## Searching crystals of space group P2_1/c for a wanted band gap

Task: which of 12 crystals of space group P2_1/c has a band gap of 2.54 eV, within 0.10 eV? We calculate the band gap with PBEsol in Quantum ESPRESSO, one candidate at a time.

Earlier calculations provide one more number per candidate, the formation energy. See the table.

```
candidate  formation energy (eV/atom)
AgBO2                          -1.471
BaSnO2                         -2.045
NbAlO4                         -2.685
Bi2O3                          -1.226
LiAgCO3                        -1.340
HgPtO2                         -0.407
BaPS3                          -1.232
WMoO4                          -1.988
TiMnS4                         -0.763
YTaO4                          -3.283
ZrSiO4                         -3.008
BaSc2ZrO6                      -3.279
```

For crystals of space group P2_1/c, earlier results show that a higher formation energy mostly goes with a smaller band gap. We use this to pick the next candidate. The first candidate is Bi2O3. The calculation gives 2.09 eV. This is too low. So we pick a crystal with a lower formation energy: AgBO2, with -1.471 eV/atom. It gives 1.04 eV. AgBO2 gives a result further from the target. This contradicts the rule of thumb. Other things besides the formation energy matter. We keep searching. As the result is too low, a candidate with a lower formation energy is taken next. For NbAlO4 (-2.685 eV/atom), the calculation gives 1.69 eV. This falls short. We try YTaO4, with a lower formation energy of -3.283 eV/atom. It gives 2.78 eV. A straight line through the last two results puts the target at a formation energy of about -3.151 eV/atom. Of the crystals left, BaSc2ZrO6 comes nearest, with -3.279 eV/atom. It gives 3.24 eV. Against the rule of thumb, BaSc2ZrO6 moves us away from the target. The formation energy is clearly not all that counts. The search continues. With the value too high, a candidate with a higher formation energy follows. ZrSiO4, whose formation energy is -3.008 eV/atom, gives 2.58 eV. So this crystal is the one we wanted. We stop.